## Debye temperature across crystals of space group P-6m2: locating a match

One candidate at a time, PET-OMAD-S calculations in UPET give the Debye temperature of 12 crystals of space group P-6m2 until one reaches 585.07 K, within 20.00 K. Below, the mean nearest-neighbour distance of each candidate, taken from earlier calculations.

```
candidate,mean nearest-neighbour distance (Å)
Mg2Cd3Ag3,2.934
Zr4AlInN2,2.445
SiGe,2.385
Zr4AlSn,2.866
LaSb2As3,2.922
Os7Re,2.672
Mo2SbAs,2.578
HfTaCu2,2.767
Zr2HfTiN4,2.211
CuRh3,2.628
NbAlC2,2.189
Zr3HfN4,2.259
```

Among crystals of space group P-6m2, those with a larger mean nearest-neighbour distance mostly have a lower Debye temperature, according to earlier results. The choice follows that.

The first candidate is Mo2SbAs. Its Debye temperature comes out as 388.73 K. Too low. A crystal with a smaller mean nearest-neighbour distance comes next: Zr2HfTiN4, at 2.211 Å. It gives 602.26 K. The search ends here, after two runs. This crystal is the one sought.